## How the pressure controls the mean nearest-neighbour distance of BeS (wurtzite)

Our question concerns BeS (wurtzite): what pressure brings its mean nearest-neighbour distance to 2.07 Å, give or take 0.01 Å? To find out, we run PBEsol calculations in VASP 6.6.1. The calculations in this exercise can only be run at the following settings: 0, 5, 10 and 20 GPa.

Our first run is at 0 GPa, and it comes out at 2.09 Å.

Since the value is too high and pressure usually brings the atoms closer together, there is no need to test settings on the other side. The next run, at 10 GPa, produces 2.03 Å.

A straight line through the last two runs reaches the target at about 3.3 GPa. The nearest available setting is 5 GPa, and it gives 2.06 Å.

Since the value now falls within the tolerance, no further runs are needed, and the search finishes after three runs.

The table below lists every run described above, in the order in which it was carried out.

```
pressure (GPa)	mean nearest-neighbour distance (Å)
0	2.09
10	2.03
5	2.06
```